At which biaxial strain in the (001) plane does the density of ZrTiW2C4 (C2/m) reach 10.544 g/cm³, within 0.020 g/cm³? We answer this with calculations using r2SCAN in VASP 6.6.1. Runs are available at 0, +0.8, +1.6 and +2.4 % and at no other settings.

Starting at +2.4 %, the calculation returns 10.226 g/cm³. The value so far is too low. We know that stretching a crystal usually lowers its density, so the next setting to try is +0.8 %. It gives 10.426 g/cm³. Drawing a straight line through the last two results, we expect the target near -0.14 %. We run at 0 %, the closest setting we can use, and get 10.538 g/cm³. This lies within the tolerance, so we are done.

The table below lists every run described above, in the order in which it was made.

```
strain (%)  density (g/cm³)
2.4                  10.226
0.8                  10.426
0                    10.538
```